We searched for the pressure that brought the linear thermal expansion coefficient at 300 K of SiGe (zinc blende) to 2.1 ×10⁻⁶/K, to within 0.1 ×10⁻⁶/K, using PBEsol calculations in Quantum ESPRESSO. Only a fixed set of settings was available for the simulations: 0, 1.5, 3, 4.5 and 6 GPa.

The initial run was made at 0 GPa and gave 4.2 ×10⁻⁶/K.

The first run had used the setting at one end of the range, and its value came out too high. That left only settings on one side, so the next run used 3 GPa, which gave 3.0 ×10⁻⁶/K.

That step went the right way but not far enough, so the next run was at 4.5 GPa, further on. It gave 2.5 ×10⁻⁶/K.

According to a linear estimate from the last two points, the target lay at about 5.7 GPa. The run at 6 GPa, the nearest setting, gave 2.1 ×10⁻⁶/K.

The run at 6 GPa gave 2.1 ×10⁻⁶/K, close enough to 2.1 ×10⁻⁶/K, and the search ended after four runs.